Which of 11 crystals that contain bismuth has a minimum direct gap of 1.75 eV, within 0.06 eV? Candidates were calculated one at a time with rev-vdW-DF2 in VASP 6.6.1.

For each candidate the volume per atom was known from earlier calculations, as listed in the following table.

| candidate | structure | volume per atom (Å³) |
|---|---|---|
| TaSn2BiO6 | Pmm2 | 16.568 |
| SnBiPS6 | R3 | 21.886 |
| GaBiTeSe2 | Cm | 30.134 |
| Ge2BiSb3S8 | Cm | 23.550 |
| AgBiHN | R3m | 15.889 |
| WSiBi2O8 | Pm | 15.218 |
| BiSeCl | P6_3mc | 29.753 |
| In2GeBi2S7 | P-3m1 | 23.558 |
| GeBiSbTe4 | P2_1/m | 31.873 |
| GeBi2Sb2Te7 | P3m1 | 32.469 |
| Bi6Te7Se2 | C2/m | 33.661 |

The choice was guided by earlier results for crystals that contain bismuth, in which a larger volume per atom mostly went with a smaller minimum direct gap.

The calculation for GaBiTeSe2, taken first, gave 0.58 eV. This was too low, so a crystal with a smaller volume per atom came next: TaSn2BiO6, whose volume per atom was 16.568 Å³. It gave 1.71 eV. This was the crystal that was sought, and the search stopped after two runs.